**A Young's modulus to order: picking from crystals that contain gallium**

The search covers 11 crystals that contain gallium, looking for one with a Young's modulus of 66.96 GPa, within 2.00 GPa. Each candidate is calculated separately with MACE-MPA-0 in MACE.

From earlier calculations, the mean nearest-neighbour distance of each candidate is already known:

```json
[
  {"candidate": "YGaO3 (R32)", "mean nearest-neighbour distance (Å)": 2.090},
  {"candidate": "CeGaNi2As (I4mm)", "mean nearest-neighbour distance (Å)": 2.532},
  {"candidate": "Ga2In3P5 (Imm2)", "mean nearest-neighbour distance (Å)": 2.458},
  {"candidate": "LiTaGaS4 (Imma)", "mean nearest-neighbour distance (Å)": 2.432},
  {"candidate": "AlGa3SbAs2P (Cm)", "mean nearest-neighbour distance (Å)": 2.451},
  {"candidate": "Ga4InSb5 (I-4)", "mean nearest-neighbour distance (Å)": 2.704},
  {"candidate": "Ga5AsP2N2 (I-4m2)", "mean nearest-neighbour distance (Å)": 2.190},
  {"candidate": "AlGa2As2P (C2)", "mean nearest-neighbour distance (Å)": 2.416},
  {"candidate": "YSc3Ga2N6 (Cm)", "mean nearest-neighbour distance (Å)": 2.033},
  {"candidate": "Al3GaIn3As7 (R3m)", "mean nearest-neighbour distance (Å)": 2.534},
  {"candidate": "Ga2B2Sb3As (Pm)", "mean nearest-neighbour distance (Å)": 2.295}
]
```

Among crystals that contain gallium, a larger mean nearest-neighbour distance has mostly gone with a lower Young's modulus in earlier results, and the search uses this to pick candidates. For Ga4InSb5, the first candidate, the result is 61.40 GPa. The result is too low. Aiming higher, we pick a candidate with a smaller mean nearest-neighbour distance, namely Al3GaIn3As7 with 2.534 Å, and obtain 66.37 GPa. Al3GaIn3As7 gives 66.37 GPa, close enough to 66.96 GPa, and the search is complete after two runs.